**Screening of crystals that contain zinc for a chosen longitudinal speed of sound**

Using GPAW 26.7.0 with PBE, longitudinal speed of sound is calculated candidate by candidate to find which of 11 crystals that contain zinc reaches 5.008 km/s within 0.100 km/s.

For every candidate, mean atomic mass is known in advance:

```json
[
  {"candidate": "Zn2CdTeSe2 (P3m1)", "mean atomic mass (u)": 88.1},
  {"candidate": "MgZn3O4 (Pm-3m)", "mean atomic mass (u)": 35.6},
  {"candidate": "Mg3ZnSe4 (Pm-3m)", "mean atomic mass (u)": 56.8},
  {"candidate": "ZnAg3 (Cu3Au type)", "mean atomic mass (u)": 97.2},
  {"candidate": "ZnHg2Te3 (Imm2)", "mean atomic mass (u)": 141.6},
  {"candidate": "ZnCdHgS3 (P3m1)", "mean atomic mass (u)": 79.1},
  {"candidate": "MgZn2CdO4 (P3m1)", "mean atomic mass (u)": 41.4},
  {"candidate": "MgZnF4 (P-42_1m)", "mean atomic mass (u)": 27.6},
  {"candidate": "ZnSiN2 (P3m1)", "mean atomic mass (u)": 30.4},
  {"candidate": "Zn4S3O (P-43m)", "mean atomic mass (u)": 46.7},
  {"candidate": "Zn2HgTe2S (P3m1)", "mean atomic mass (u)": 103.1}
]
```

For crystals that contain zinc, earlier results show that a higher mean atomic mass mostly goes with a lower longitudinal speed of sound. This trend guides the choice of the next candidate. The first candidate, ZnHg2Te3, gives a longitudinal speed of sound of 2.904 km/s. Since the value is too low, Zn2CdTeSe2 is tried next, having a lower mean atomic mass of 88.1 u. It yields 3.751 km/s. Next is Zn4S3O, whose mean atomic mass of 46.7 u is lower. Its result is 5.399 km/s. Next comes Mg3ZnSe4, whose mean atomic mass of 56.8 u is closest to the linear estimate of 56.5 u. Its result is 5.023 km/s. Since this agrees with the target of 5.008 km/s, the search ends with this crystal.